### Searching among crystals that contain tantalum for a crystal with a set density of states at the Fermi level

Which of 9 crystals that contain tantalum has a density of states at the Fermi level of 0.33 states/eV per atom, within 0.02 states/eV per atom? I calculate the density of states at the Fermi level with LDA (VWN) in FLEUR, one candidate at a time. I took the structures from an earlier relaxation with PBEsol.

The mean atomic mass of all candidates is known beforehand. It is given in the following table.

| candidate | mean atomic mass (u) |
|---|---|
| TaNbVC3 (P3m1) | 60 |
| Ta3Ni3SiGe2 (P-6) | 99 |
| TiTaVC3 (P3m1) | 53 |
| Ta3Ir3SiGe2 (P-6) | 144 |
| Ta3Ru3SiGe2 (P-6) | 113 |
| Ta3Co3SiGe2 (P-6) | 99 |
| TaVMoC3 (P3m1) | 61 |
| TaVWC3 (P3m1) | 75 |
| Ta3Pt3SiGe2 (P-6) | 145 |

I choose the next candidate using a trend seen earlier for crystals that contain tantalum: where the mean atomic mass is higher, the density of states at the Fermi level is mostly higher as well.

My first run is for TaVWC3, and the result is 0.48 states/eV per atom.

Too high, so I move to a lower mean atomic mass and pick TiTaVC3 (53 u). The result is 0.34 states/eV per atom.

The result lies within the tolerance, so this crystal is the one sought.